For LuAl2BiO6 (R3), the band gap depends on the biaxial strain in the (0001) plane. Runs with PBEsol+D3 in GPAW find the biaxial strain in the (0001) plane that gives 2.741 eV, within 0.010 eV. The crystal structures were relaxed beforehand with PBE, a different method. Calculations can be done at -2.4, -1.2, 0, +1.2 and +2.4 % and at no other setting.

The search starts at 0 %. The result is 2.897 eV. This is too high. The direction is not yet known, so a second run is made at +2.4 %. It gives 2.745 eV. The result is close enough to the target. No further run is needed.